I looked for the pressure at which PbTiO3 (cubic perovskite) has a minimum direct gap of 1.549 eV, within 0.006 eV. The runs used WC in GPAW. Keep in mind that the settings are limited to 0, 4, 8 and 12 GPa.

I began with a run at 0 GPa. It came out at 1.561 eV. The first run used a setting at one end of the range, and its value was too high. So only settings on one side are left. Next I tried 4 GPa. It gives 1.529 eV. Between 0 GPa and 4 GPa there is no other setting. The target of 1.549 eV is between their results, yet neither is within the tolerance. So I stop here. The closest is 0 GPa, at 1.561 eV. Interpolating gives about 1.5 GPa.